Calculations with HSE06 in VASP are used to find which of 11 crystals of three elements has a minimum direct gap of 2.615 eV, within 0.200 eV. They are made for one candidate at a time. Before these calculations were made, the structures were relaxed with r2SCAN, a different method. The table below gives the mean atomic mass of each candidate, which is known beforehand.

<table>
<tr><th>candidate</th><th>structure</th><th>mean atomic mass (u)</th></tr>
<tr><td>MgCd3S4</td><td>I-42m</td><td>61</td></tr>
<tr><td>Al2GaSb3</td><td>Imm2</td><td>81</td></tr>
<tr><td>TaGaO4</td><td>C2/m</td><td>52</td></tr>
<tr><td>CsBiTe2</td><td>R-3m</td><td>149</td></tr>
<tr><td>Zn2CdSe3</td><td>P3m1</td><td>80</td></tr>
<tr><td>MgZnTe2</td><td>P3m1</td><td>86</td></tr>
<tr><td>Ga2TeS</td><td>Fmmm</td><td>75</td></tr>
<tr><td>Li5Cl2F3</td><td>R-3m</td><td>16</td></tr>
<tr><td>ScVO4</td><td>Cmcm</td><td>27</td></tr>
<tr><td>LaAlS3</td><td>cubic perovskite</td><td>52</td></tr>
<tr><td>Si7PbC8</td><td>F-43m</td><td>31</td></tr>
</table>

Among crystals of three elements, a higher mean atomic mass has mostly gone together with a smaller minimum direct gap in earlier results, and the search makes use of this. The search starts with MgZnTe2. Its minimum direct gap is 2.241 eV. The result lies below the target. We therefore turn to a crystal with a lower mean atomic mass, namely Zn2CdSe3 (80 u), and obtain 1.847 eV. Against expectation, Zn2CdSe3 ends up further from the target. The mean atomic mass is a guide, not a law, and the search continues. Since the value is too low, the next candidate is MgCd3S4, with a lower mean atomic mass of 61 u. Its result is 2.686 eV. With this, the crystal that matches the target of 2.615 eV has been found.